**Finding the shear strain between [1-100] and [0001] that gives PtS2 (CdI2 type) a chosen band gap**

The band gap of PtS2 (CdI2 type) depends on the shear strain between [1-100] and [0001]. We look for the shear strain between [1-100] and [0001] that gives 0.737 eV, within 0.004 eV. For this we run r2SCAN+D3(BJ) calculations in the unnamed plane-wave code. The runs are limited to 0, +1.12, +2.25 and +3.38 %.

We begin with 0 %. This gives 0.761 eV.
The first run was made at an extreme setting. Its result was too high. That leaves only the settings on one side. The next choice is +1.12 %, which gives 0.736 eV.
This result matches 0.737 eV within the tolerance. So the search is complete.
By interpolation between the runs, the value 0.737 eV lies at about +1.08 %.